Which of 14 films with (010) faces has a surface energy of 0.61 J/m², within 0.04 J/m²? The surface energy is calculated for one candidate at a time with MACE-MPA-0+D3(BJ) in MACE. The table below lists the mean nearest-neighbour distance of the candidates, as obtained in earlier calculations.

<table>
<tr><th>candidate</th><th>crystal structure</th><th>film</th><th>mean nearest-neighbour distance (Å)</th></tr>
<tr><td>Y2Si2O7(010)</td><td>P2_1/c</td><td>10.8 Å</td><td>1.7434</td></tr>
<tr><td>Al4SbAs3(010)</td><td>Cm</td><td>6.2 Å</td><td>2.4521</td></tr>
<tr><td>Ga5AsP4(010)</td><td>Cm</td><td>3.9 Å</td><td>2.3198</td></tr>
<tr><td>Ag2O3(010)</td><td>Fdd2</td><td>9.6 Å</td><td>2.0165</td></tr>
<tr><td>MgSiSb2(010)</td><td>Pna2_1</td><td>4.5 Å</td><td>2.6175</td></tr>
<tr><td>Ge2SiN4(010)</td><td>P2_1/m</td><td>6.1 Å</td><td>1.7267</td></tr>
<tr><td>RbKCu2O4(010)</td><td>Amm2</td><td>4.7 Å</td><td>2.0386</td></tr>
<tr><td>ScAlCu2O4(010)</td><td>C2/m</td><td>4.5 Å</td><td>1.8515</td></tr>
<tr><td>TaNbO5(010)</td><td>P2_1/m</td><td>5.7 Å</td><td>1.8884</td></tr>
<tr><td>TiSiN2O(010)</td><td>Cc</td><td>8.7 Å</td><td>1.6868</td></tr>
<tr><td>In2Ag3BiO6(010)</td><td>C2/m</td><td>10.2 Å</td><td>2.1176</td></tr>
<tr><td>Al2GaP3(010)</td><td>Imm2</td><td>11.6 Å</td><td>2.3371</td></tr>
<tr><td>RbHfAgTe3(010)</td><td>P2_1/m</td><td>12.5 Å</td><td>2.8906</td></tr>
<tr><td>TiVO4(010)</td><td>Pmn2_1</td><td>7.4 Å</td><td>1.8448</td></tr>
</table>

The choice of the next candidate follows a tendency seen in earlier results for films with (010) faces, where a larger mean nearest-neighbour distance mostly goes with a lower surface energy.

A first calculation for RbHfAgTe3(010) yields 0.52 J/m². The value falls short of the target, so we turn to a smaller mean nearest-neighbour distance and calculate MgSiSb2(010) (2.6175 Å), which yields 0.60 J/m². No further crystals need to be examined, since this one meets the target within the tolerance.